Searching crystals of space group I-4m2 for a wanted density

The target was a density of 2.8 g/cm³, within 0.2 g/cm³. The candidates were 13 crystals of space group I-4m2. I calculated one at a time, with MACE-MPA-0 in MACE. For guidance I used the mean atomic mass, which is known for all of them:

| candidate | mean atomic mass (u) |
|---|---|
| CaNiPCl | 41.30 |
| Al5As4P | 46.56 |
| LaFePtSn2 | 125.45 |
| CsKBrNO8 | 32.83 |
| AlGa2P3 | 43.23 |
| MnNiSb | 78.46 |
| LaTaO4 | 63.98 |
| Li2TiPbO4 | 41.62 |
| AlB2P3 | 23.59 |
| Si9Pb | 46.00 |
| SrNiAgAs2 | 80.81 |
| VFeO4 | 28.46 |
| AlNiCu | 49.74 |

For crystals of space group I-4m2, earlier results show a clear trend. A higher mean atomic mass usually means a higher density. So I picked candidates with that in mind. Al5As4P came first, with a result of 3.4 g/cm³. The value was too high, so the next candidate needed a lower mean atomic mass. CaNiPCl has 41.30 u. Its result was 3.2 g/cm³. That is too high, so I picked a crystal with a lower mean atomic mass: VFeO4, at 28.46 u. It gave 4.0 g/cm³. With VFeO4 the result moved the wrong way. So mean atomic mass isn't the only factor. I continued from there. The next candidate, AlB2P3, has a lower mean atomic mass, namely 23.59 u, since the last result was too high. Its value is 2.8 g/cm³. This one fits, so I stopped here.